# Protocol: the strain along [010] under uniaxial stress needed for a target transverse strain of ScNbPb2O6 (Pmm2)

At which strain along [010] under uniaxial stress does the transverse strain of ScNbPb2O6 (Pmm2) come to -0.23 %, within 0.05 %? I settle this with TPSS calculations in VASP. The protocol allows runs at -1.6, -0.8, +0.8 and +1.6 % and at no other settings.

The first run, at -1.6 %, gives 0.58 %. The last run left the value too high. Given that a crystal that is stretched in one direction usually shrinks across it, the next setting should be -0.8 %. With it I get 0.28 %. Drawing a straight line through the last two runs puts the target at roughly +0.56 %. I take +0.8 %, the nearest available, and get -0.25 %. With this the target is met, and I close the search after three runs.

I list the complete sequence of runs below, in the order in which I performed them.

<table>
<tr><th>strain (%)</th><th>transverse strain (%)</th></tr>
<tr><td>-1.6</td><td>0.58</td></tr>
<tr><td>-0.8</td><td>0.28</td></tr>
<tr><td>0.8</td><td>-0.25</td></tr>
</table>